For Pb2SeS (P4/mmm) we ask which shear strain between [001] and [110] gives a minimum direct gap of 0.29 eV within 0.01 eV. The answer comes from a series of OFR2 calculations carried out in VASP. We can only run the calculation at the following settings: 0, +1.5, +3 and +4.5 %.

Our first calculation is at 0 %. It gives 0.31 eV. The first run used a setting at one end of the range, and its value came out too high. That leaves only settings on one side, so the next run uses +1.5 %, which gives 0.29 eV. That is within the tolerance, and the search ends here.